**Search for the strain along [0001] under uniaxial stress that gives RbNiCl3 (P6_3/mmc) the wanted volume per atom**

The aim is to find the strain along [0001] under uniaxial stress at which RbNiCl3 (P6_3/mmc) has a volume per atom of 23.91 Å³ (within 0.03 Å³), using PET-OMat-S+D3(BJ) calculations carried out with UPET. Only the settings -1, 0, +1 and +2 % were accessible in the calculations.

A value of 24.24 Å³ is obtained in the first run, at +1 %. Because stretching a crystal usually gives it more volume, a result that is too high points to -1 % as the next setting. That run gives 23.90 Å³. This lies within the tolerance, so the search ends here.